To find a maximum zone-centre phonon frequency without LO shift of 464.53 cm⁻¹ within 9.00 cm⁻¹ among 12 crystals of space group Imm2, we calculated the candidates one at a time with PET-OMAD-S+D3(BJ) in UPET.

Earlier calculations give the bulk modulus of each candidate, listed below.

| candidate | bulk modulus (GPa) |
|---|---|
| Ga5As2P3 | 78 |
| GaIn2Sb3 | 47 |
| GaIn2AsN2 | 110 |
| Al3In2As4P | 69 |
| WMo3S8 | 82 |
| Al5As2P3 | 81 |
| Ga3SbAsP | 68 |
| Al3In2As5 | 66 |
| GaB2Sb2As | 93 |
| In5As2P3 | 65 |
| Al3In2P5 | 80 |
| In3AsP2 | 66 |

Since earlier results for crystals of space group Imm2 show a higher bulk modulus mostly going with a higher maximum zone-centre phonon frequency without LO shift, the search follows that pattern when choosing candidates.

1. Starting with In3AsP2, we get 338.64 cm⁻¹.
2. The result is below the target, so the next candidate should have a higher bulk modulus. WMo3S8, with 82 GPa, comes out at 468.72 cm⁻¹.

That fits, so the search stops with this crystal.